This section follows a search for the pressure that gives MnS (NiAs type) a maximum atomic spin moment of 2.77 μB, within 0.05 μB, the maximum atomic spin moment being calculated with LDA in CP2K 2026.2. The crystal structures used here had been relaxed beforehand with PBEsol. Only the settings 0, 2.5, 5, 7.5 and 10 GPa are open to calculation, which means that the value in question has to be located within this fixed set.

A first calculation at 0 GPa yields 3.55 μB.

The search began at an end of the available settings, where the result proved too high. With every remaining option on the opposite side, the natural next step was 5 GPa, and it produced 2.91 μB.

The last step went the right way but not far enough, so the next run goes further, to 7.5 GPa. It gives 2.74 μB.

The value is within the tolerance, so the search stops at this point.

The setting that gives exactly 2.77 μB lies, by interpolation between the runs, at about 7.06 GPa.